Pressure as a handle on the density of BaTiO3 (cubic perovskite)

At which pressure does the density of BaTiO3 (cubic perovskite) come to 6.32 g/cm³, within 0.02 g/cm³? Calculations with LDA in Quantum ESPRESSO 7.5 answer this. Runs can only be set up at the following settings: 0, 4, 8, 12 and 16 GPa.

Starting at 4 GPa, the result is 6.43 g/cm³. So far the result is too high, and it is known that pressure raises the density. The search therefore continues with 0 GPa and obtains 6.31 g/cm³. The target of 6.32 g/cm³ is now met within the tolerance, and the search is complete.